This memo records a search for the biaxial strain in the (0001) plane at which YAlO3 (R32) has an in-plane stress of 6.9 GPa, within 0.7 GPa, using r2SCAN in GPAW 26.7.0. Only the settings -2, -1, +1 and +2 % can be run.

The search starts at -1 %, which gives -3.7 GPa.

The current value is too low. Since more stretching needs more tensile stress, the next run uses +2 %. It gives 7.0 GPa.

The result meets the target of 6.9 GPa within tolerance. The search ends after two runs.

For reference, interpolating between runs gives about +1.97 % for exactly 6.9 GPa.